Sought is a crystal among 15 crystals that contain aluminium whose Young's modulus is 110.0 GPa (within 6.0 GPa). Candidates are calculated one after the other with MACE-MPA-0, using MACE 0.3.16. Values of volume per atom, known for each candidate from previous calculations, are summarised in the following table.

| candidate | volume per atom (Å³) |
|---|---|
| ZrMn4Al8 (I4/mmm) | 14.50 |
| Hf2AlPt (Pmmm) | 18.37 |
| Al2NiCuRu2 (P4mm) | 12.91 |
| ScAlCu2O4 (P2/m) | 11.70 |
| VAl3O6 (R3) | 9.21 |
| TiAlN2 (P-4m2) | 11.26 |
| Al6SbN5 (Cm) | 13.69 |
| NaLiAl2Se4 (C222_1) | 25.99 |
| Al2Ni6BiSb (Pmm2) | 15.19 |
| Al3Ga3AsP5 (P3m1) | 21.33 |
| YAl4Ga3N8 (Cm) | 11.91 |
| ZnAlNi6C2 (P4/mmm) | 10.63 |
| BeAl2O4 (P2_1/m) | 10.64 |
| Al3FePt4 (P3m1) | 14.75 |
| TiTaNbAl9 (Fmm2) | 15.41 |

The candidates were chosen with the help of a trend seen in earlier results for crystals that contain aluminium: where the volume per atom is larger, the Young's modulus is mostly lower.

For ZrMn4Al8, the first candidate, a Young's modulus of 178.0 GPa is calculated.

With the result above the target, Hf2AlPt is calculated next, as its volume per atom of 18.37 Å³ is larger. This yields 132.3 GPa.

Following a straight line through the last two results, a volume per atom of about 20.26 Å³ should fit. Al3Ga3AsP5, with 21.33 Å³, is the nearest remaining and gives 108.7 GPa.

This crystal matches the target of 110.0 GPa within the tolerance and is taken as the result of the search.